This entry determines the strain along [100] under uniaxial stress at which BaSrIrO4 (I4mm) attains a mean nearest-neighbour distance of 2.1929 Å, within a tolerance of 0.0007 Å. The calculations use PBE and were run in VASP 6.6.1. It should be understood that results can be obtained solely at -4.5, -3, -1.5 and 0 %.

The search begins at −1.5 %, where the value obtained is 2.1889 Å. The value obtained so far is too low. Since stretching a crystal usually moves its atoms apart, the next run is made at 0 %, which gives 2.1932 Å. The result is thus close enough to the target, and the search is complete after two runs. If one interpolates between the runs, the setting for exactly 2.1929 Å is about −0.10 %.